The volume per atom of NbWSi2Ge2 (C2/m) as a function of biaxial strain in the (001) plane

For NbWSi2Ge2 (C2/m), the biaxial strain in the (001) plane is sought at which the volume per atom equals 14.48 Å³ within a tolerance of 0.03 Å³. The volume per atom is calculated with r2SCAN using VASP. Calculations are available only at -1.6, -0.8, 0, +0.8 and +1.6 %.

The first run, at 0 %, gives 14.79 Å³. So far the result is too high. It is known that stretching a crystal usually gives it more volume. The search therefore moves to -0.8 %, and the result there is 14.63 Å³. A linear estimate from the last two runs places the target at about -1.55 %. The run is made at -1.6 %, the nearest available setting, and gives 14.48 Å³. This satisfies the tolerance. The search therefore ends, having required three runs in total.